## Search over strain along [110] under uniaxial stress for a target volume per atom in Cu3AsS4 (P-43m)

This record follows a search for the strain along [110] under uniaxial stress that brings the volume per atom of Cu3AsS4 (P-43m) to 18.564 Å³, within 0.010 Å³. All runs used HSE06 in the unnamed code. Keep in mind that runs exist for -2, -1, 0, +1 and +2 % only.

The search begins with a run at 0 %. The result is 18.419 Å³. At this point the result is too low. It is known that stretching a crystal usually gives it more volume. The search therefore continues with +2 %, and the value becomes 18.566 Å³. This is within the tolerance, so the search stops here.